For NiRuGe2 (P2_1/m), the biaxial strain in the (001) plane is sought at which the in-plane stress equals −7.097 GPa to within 0.600 GPa. The runs were made in VASP with rSCAN. The choice of setting is confined to -2.4, -1.2, +1.2 and +2.4 %, as runs cannot be performed anywhere else.

A first run was made at +2.4 %, giving 5.769 GPa. The value obtained so far is too high. Since more stretching needs more tensile stress, the next run is made with −1.2 %, which gives −3.156 GPa.

A straight line through the last two runs reaches the target at about −2.8 %. The nearest available setting, −2.4 %, was run next and gave −6.721 GPa. This agrees with the target of −7.097 GPa within the tolerance. The search is therefore completed, after three runs.